We want the pressure at which TiPtTe4 (P2/m) has a mean nearest-neighbour distance of 2.710 Å, give or take 0.002 Å. The runs below use PBE+D3(BJ) in VASP 6.6.1. The choice is limited to 0, 2, 4 and 6 GPa, so any answer has to be one of those.

The first run, at 0 GPa, gives 2.723 Å.

At this point the result is too high. The physics helps here: pressure usually brings the atoms closer together. So 2 GPa is the sensible next step, and it returns 2.711 Å.

The result is within the tolerance around the target, which ends the search after two runs.